**Crystals of space group Pc: selection by band gap**

Target: a band gap of 4.730 eV, within 0.200 eV. Candidates: 15 crystals of space group Pc. Each is calculated in turn with PBE, using GPAW 26.7.0. The crystal structures were relaxed beforehand with PBEsol. The table lists the known mean atomic mass of each candidate.

```json
[
  {"candidate": "Mg2GeSnN4", "mean atomic mass (u)": 37.0},
  {"candidate": "LuTaO4", "mean atomic mass (u)": 70.0},
  {"candidate": "Na2BeSiO4", "mean atomic mass (u)": 18.4},
  {"candidate": "NaInI2O6", "mean atomic mass (u)": 48.8},
  {"candidate": "TaNbSb2", "mean atomic mass (u)": 129.3},
  {"candidate": "In4SbAs3", "mean atomic mass (u)": 100.7},
  {"candidate": "TaNbBi2", "mean atomic mass (u)": 173.0},
  {"candidate": "ZrHfSe4", "mean atomic mass (u)": 97.6},
  {"candidate": "SnSiO4", "mean atomic mass (u)": 35.1},
  {"candidate": "MgZnSi2N4", "mean atomic mass (u)": 25.2},
  {"candidate": "CaZrHg2S4", "mean atomic mass (u)": 82.6},
  {"candidate": "ZrNbO4", "mean atomic mass (u)": 41.4},
  {"candidate": "Nb2AsPO8", "mean atomic mass (u)": 35.0},
  {"candidate": "PdPtBr4", "mean atomic mass (u)": 103.5},
  {"candidate": "Li2BeSiO4", "mean atomic mass (u)": 14.4}
]
```

The choice uses a trend from earlier results for crystals of space group Pc: where the mean atomic mass is higher, the band gap is mostly smaller. Mg2GeSnN4 is calculated first and gives 1.879 eV. To raise the result, the next crystal has a lower mean atomic mass: Li2BeSiO4, 14.4 u, giving 6.177 eV. By a straight line through the last two points, the target lies near a mean atomic mass of 22.0 u. MgZnSi2N4, with 25.2 u, comes closest and gives 3.564 eV. Linear estimate from the last two results: mean atomic mass about 20.4 u. The nearest remaining candidate, Na2BeSiO4 at 18.4 u, gives 4.682 eV. That is the crystal we were looking for, found after four runs.